# Dependence of the minimum direct gap of MgSiN2 (R3m) on biaxial strain in the (0001) plane, with a search for a set value

This section determines the biaxial strain in the (0001) plane at which the minimum direct gap of MgSiN2 (R3m) reaches 1.29 eV, within 0.03 eV. The answer is obtained from PBE calculations in VASP 6.6.1. The available runs are restricted to the settings -3, -1.5, 0, +1.5 and +3 %.

Starting at 0 %, the calculation returns 1.44 eV. As the value is too high and its dependence on the setting is not yet known, the next run is placed at -1.5 %. It gives 1.58 eV.

Drawing a straight line through the two most recent results gives about +1.6 % for the target. The run at +1.5 %, the nearest available setting, gives 1.29 eV. This meets the target within the tolerance, and the search is concluded.